At which pressure does the lattice parameter a of PtSiSnC (R3m) attain 3.05 Å, within a tolerance of 0.01 Å? This question is addressed by r2SCAN+rVV10 calculations in VASP. The available runs are restricted to settings of 0, 4, 8 and 16 GPa.

We begin at 0 GPa, which gives 3.11 Å. The value obtained so far is too high. Since pressure usually shortens the lattice parameters, the next run used 8 GPa, which gave 3.05 Å. With this result inside the tolerance, the search is complete after two runs in total.